Which of 12 crystals of four elements has an elastic constant C11 of 86.49 GPa, within 10.00 GPa? The elastic constant C11 is calculated with PBEsol in Quantum ESPRESSO, one candidate at a time.

The mean nearest-neighbour distance of every candidate is known from previous calculations. Here they are.

| candidate | mean nearest-neighbour distance (Å) |
|---|---|
| Li2Ag2BrCl3 (R3m) | 2.6351 |
| RbCaInP2 (P-4m2) | 2.8514 |
| Al2BSb2As (I-4m2) | 2.4030 |
| AlIn2SbP2 (I-4m2) | 2.5233 |
| ZnBeHgTe3 (P3m1) | 2.5645 |
| SrGaSiH (P3m1) | 2.0977 |
| HfNiRuSi2 (I-4m2) | 2.4230 |
| Zr2TiTaN4 (P4/mmm) | 2.2152 |
| BeCdSeS (R3m) | 2.2284 |
| HfCu2HgS4 (I-42m) | 2.3333 |
| AlGa2SbP2 (I-4m2) | 2.4237 |
| Sc2AlGaN4 (P3m1) | 1.9746 |

The choice of candidates draws on a trend seen in crystals of four elements. There, a larger mean nearest-neighbour distance mostly goes with a lower elastic constant C11. The search opens with HfNiRuSi2. Its elastic constant C11 is 296.29 GPa. That is too high, so the next candidate should have a larger mean nearest-neighbour distance. The choice is Li2Ag2BrCl3, whose mean nearest-neighbour distance is 2.6351 Å. It gives 54.75 GPa. The last two results define a straight line. It reaches the target at a mean nearest-neighbour distance of roughly 2.6072 Å. ZnBeHgTe3, at 2.5645 Å, is the nearest candidate left, and it gives 77.12 GPa. The result falls within the tolerance. This is the crystal the search set out to find.